Which of these 15 crystals that contain lanthanum has a band gap of 4.1 eV, give or take 0.2 eV? One candidate at a time, SCAN calculations in GPAW answer that. For the structures themselves, a prior relaxation with PBEsol was used.

Below is the mean atomic mass of each candidate, which is known in advance.

```
candidate            structure  mean atomic mass (u)
CsLaSi4                   Pmmm                    64
LaYAl2O6                   R32                    38
LaFeAsO                 P4/nmm                    71
LaCu2Ge2                I4/mmm                    82
NaLaZn2Cd2P4                Pm                    64
LaSe                 rock salt                   109
LaIrSi3                   I4mm                    83
NaLaCd4P4                 P2/m                    74
LaNiPtSi2                 I4mm                    90
LaAl2BiO6                  R32                    50
La2GaInO6                   R3                    56
LaAlO3        cubic perovskite                    43
LaTaO4                   P-4m2                    64
La2O3                    P-3m1                    65
LaAuSb2                 P4/nmm                   145
```

For crystals that contain lanthanum, earlier results suggest that a higher mean atomic mass usually comes with a smaller band gap, so the choice follows that trend. Starting with NaLaCd4P4, the result is 1.2 eV. With the last result too low, LaYAl2O6 follows (mean atomic mass 38 u, which is lower), and it gives 5.2 eV. Based on a straight line through the previous two results, a mean atomic mass of about 48 u should do it. That makes LaAl2BiO6 (50 u) the best choice left, and it gives 2.9 eV. Drawing a straight line through the last two points, the target sits near a mean atomic mass of 44 u. The closest remaining candidate is LaAlO3 at 43 u, which gives 4.0 eV. Close enough: this is the crystal that was wanted.